**Finding the biaxial strain in the (001) plane that gives GeO2 (Pbcn) the wanted volume per atom**

Using PBEsol in the unnamed code, we look for the biaxial strain in the (001) plane at which GeO2 (Pbcn) has a volume per atom of 9.32 Å³, give or take 0.02 Å³. We can only run the calculation at -1.5, -0.75, 0, +0.75 and +1.5 %.

Our first run is at -0.75 % and gives 9.14 Å³.

The value so far is too low. Since stretching a crystal usually gives it more volume, the next setting to try is 0 %, which gave 9.23 Å³.

Drawing a straight line through the last two results puts the target at about +0.75 %. We run at +0.75 %, the closest setting available, and get 9.32 Å³.

With that, the result is within the tolerance and the search is done.

To keep things easy to follow, all runs are collected below in the order they were done.

```
strain (%)  volume per atom (Å³)
-0.75                       9.14
0                           9.23
0.75                        9.32
```